Search for the biaxial strain in the (001) plane that gives LiGa2Ir (Heusler) a target in-plane stress

At which biaxial strain in the (001) plane does the in-plane stress of LiGa2Ir (Heusler) come to −0.94 GPa, within 0.20 GPa? Calculations with PBEsol, run in GPAW, are used to answer this. Runs are restricted to the settings -3, -1.5, +1.5 and +3 %.

The search begins at +3 %, which gives 2.97 GPa.

The value so far is too high. Since more stretching needs more tensile stress, +1.5 % was run next. It gave 1.17 GPa.

A straight line through the two latest results meets the target at about −0.3 %. The setting −1.5 % is taken as nearest and gives −0.86 GPa.

This is within the tolerance of the target, and the search ends.